Finding the thickness of a film with (0001) faces that gives Ga2Se3 (P6_122) the wanted minimum direct gap

We want to find the thickness of a film with (0001) faces at which Ga2Se3 (P6_122) has a minimum direct gap of 3.15 eV, within 0.06 eV. The runs are done with GLLB-SC in GPAW. Each crystal structure was first relaxed with PBEsol, and the calculations started from these geometries. Keep in mind that calculations are available only at 6.4, 9.6, 12.8 and 16 Å, so the answer has to be one of these settings.

Starting at 12.8 Å, we find 2.06 eV. Since the result lies below the target and a single run shows no trend, we add a run at 16 Å. It gives 1.96 eV.

The direction was wrong. On the other side, at 9.6 Å, we find 2.22 eV. Continuing in the same direction to 6.4 Å, we find 3.13 eV. The answer is 6.4 Å: the result there, 3.13 eV, meets the target. In total, four runs were needed.